## Tuning the mean nearest-neighbour distance of Sr2LiGe3 (Pnnm) through the strain along [010] under uniaxial stress

The task is to find the strain along [010] under uniaxial stress at which Sr2LiGe3 (Pnnm) has a mean nearest-neighbour distance of 2.7688 Å, within 0.0008 Å. Calculations with PBEsol, run in the unnamed plane-wave code, provide the answer. The available runs cover -3, -2, -1 and 0 % and nothing in between.

We start at -1 % and obtain 2.7664 Å.

So far the result is too low, and stretching a crystal usually moves its atoms apart. That points the search toward 0 %, where the value becomes 2.7702 Å. Between -1 % and 0 %, neighbours among the available settings, the results bracket the target of 2.7688 Å without either landing inside the tolerance. 0 % comes closest, at 2.7702 Å. Linear interpolation places the target at about -0.4 %.